We want the pressure at which PtSn2Se2S4 (P3m1) has a lattice parameter c of 16.040 Å, give or take 0.060 Å. I used PBE+D3(BJ) in GPAW to find it. The runs are limited to 0, 1, 2, 3 and 4 GPa.

I started at 0 GPa. That gives 16.486 Å.

Right now the value is too high. Since pressure usually shortens the lattice parameters, I moved to 1 GPa. The value there is 16.064 Å. This hits the target: 1 GPa gives 16.064 Å.